### Finding the biaxial strain in the (0001) plane at which NaTlO2 (R-3m) has the desired volume per atom

Calculations with PET-MAD-S 1.6, run in UPET, are used to find the biaxial strain in the (0001) plane that gives NaTlO2 (R-3m) a volume per atom of 13.12 Å³ within 0.03 Å³. Runs can be carried out at the following settings only: -3, -2, -1 and 0 %.

The first run, at -2 %, gives 13.04 Å³. It is known that stretching a crystal usually gives it more volume. With the current value too low, this points to 0 % as the next setting, which gives 13.38 Å³.

With the target between the values at -2 % and 0 %, the next setting is -1 %. It yields 13.21 Å³. Neither -2 % nor -1 % gives a result within the tolerance, although the target of 13.12 Å³ lies between them and no setting exists between the two. Of these, -2 % is closer, with 13.04 Å³. By a straight line between the two results, the target would be reached at about -1.5 %.